Search among 13 crystals of space group C2/c for a volume per atom of 14.7 Å³, within 0.4 Å³. Each candidate is calculated separately with PBEsol, using VASP.

For each candidate, the mean atomic mass is already available:

```
candidate,mean atomic mass (u)
Al2AuBi2,133.78
BaSe2,98.42
TaPO5,41.70
Na2Mn3P2Cl2,38.18
BaC2S2N2,36.21
In2O3,55.53
ScCuSi2O6,26.07
Ba2ZnO3,64.67
Al2O3,20.39
BeCd2,77.94
Ga2O3,37.49
CuAg2O3,54.55
YWN3,62.95
```

In earlier results for crystals of space group C2/c, the mean atomic mass and the volume per atom mostly rise together: a higher mean atomic mass, a larger volume per atom. This trend guides the search among the candidates. The search begins with Al2O3, which gives 11.7 Å³. Since the value is below the target, we move to a higher mean atomic mass and take Ga2O3, whose mean atomic mass is 37.49 u. The result is 13.0 Å³. A line through the last two points meets the target at a mean atomic mass of about 59.85 u. YWN3, with 62.95 u, lies closest and yields 14.8 Å³. The tolerance is met, and the search ends with this crystal.